We are looking for a crystal among 11 crystals that contain arsenic whose minimum direct gap is 0.8 eV, give or take 0.1 eV. Each candidate is calculated separately with B3PW91 in PySCF. We did not relax the structures with the same method. They had already been relaxed with PBE.

The table below lists the mean atomic mass of each candidate, which is already known.

```
candidate     structure  mean atomic mass (u)
Al3SbAs2           P3m1                    59
InAs           wurtzite                    95
GaAs        zinc blende                    72
In2AsP             P3m1                    84
BAs         zinc blende                    43
Al2AsP             P3m1                    40
AlInAs2           P-4m2                    73
Al4SbAsP2         P-42m                    46
Ga2AsP             P3m1                    61
LiZnAs     half-Heusler                    49
In2AsP            P-4m2                    84
```

Among crystals that contain arsenic, a higher mean atomic mass mostly goes with a smaller minimum direct gap, according to earlier results. That helps us decide which candidate to try.

1. We start with LiZnAs, which gives 1.6 eV.
2. Since the result is too high, the next candidate should have a higher mean atomic mass. We take Ga2AsP (61 u) and get 1.8 eV.
3. The result for Ga2AsP breaks the rule of thumb, a reminder that the mean atomic mass is not the only factor. The search continues. Since the result is too high, the next candidate should have a higher mean atomic mass. We take AlInAs2 (73 u) and get 1.5 eV.
4. Too high. We pick In2AsP (P3m1), whose mean atomic mass is higher at 84 u, and obtain 0.8 eV.

That matches the target within the tolerance, and the search ends with this crystal.